We want to find the share of Cd replaced by Mg that brings the formation energy of Cd3Hg2Te3S2 (Cm) to -0.47 eV/atom, within 0.02 eV/atom. The formation energy is calculated with LDA, using CP2K. Calculations can be run only at the following settings: 0, 33.3, 66.7 and 100 %.

At 100 %, the first calculation gives -0.66 eV/atom.

The starting setting sat at the edge of what is available, and the value it produced is too low. That leaves only settings on one side. Running 33.3 % next gives -0.47 eV/atom.

That is within the accepted range of the target, so the search finishes here.